I wanted one of 14 crystals of space group R-3m with a volume per atom of 26.9 Å³, within 0.8 Å³. The candidates were calculated one by one with PBE in VASP 6.6.1. The mean atomic mass is already known for every candidate:

```json
[
  {"candidate": "Ta2SiO3", "mean atomic mass (u)": 73.0},
  {"candidate": "MgSiC2", "mean atomic mass (u)": 19.1},
  {"candidate": "TiB2N3", "mean atomic mass (u)": 18.6},
  {"candidate": "Ag2B3", "mean atomic mass (u)": 49.6},
  {"candidate": "VS", "mean atomic mass (u)": 41.5},
  {"candidate": "Al4N", "mean atomic mass (u)": 24.4},
  {"candidate": "MgCdTe3", "mean atomic mass (u)": 103.9},
  {"candidate": "Bi4O", "mean atomic mass (u)": 170.4},
  {"candidate": "Ga2P3", "mean atomic mass (u)": 46.5},
  {"candidate": "SiTe4H", "mean atomic mass (u)": 89.9},
  {"candidate": "Cr3As2", "mean atomic mass (u)": 61.2},
  {"candidate": "Hg2Se", "mean atomic mass (u)": 160.1},
  {"candidate": "Sn5As", "mean atomic mass (u)": 111.4},
  {"candidate": "Al2Cl2F", "mean atomic mass (u)": 28.8}
]
```

Earlier results for crystals of space group R-3m show that a higher mean atomic mass mostly goes with a larger volume per atom, so that's a useful guide for picking the next candidate.

I started with Ag2B3, which gives 11.6 Å³. Since the result is below the target, I picked a crystal with a higher mean atomic mass, Bi4O with 170.4 u, and got 26.3 Å³. This crystal fits 26.9 Å³, which means the search is over after two runs.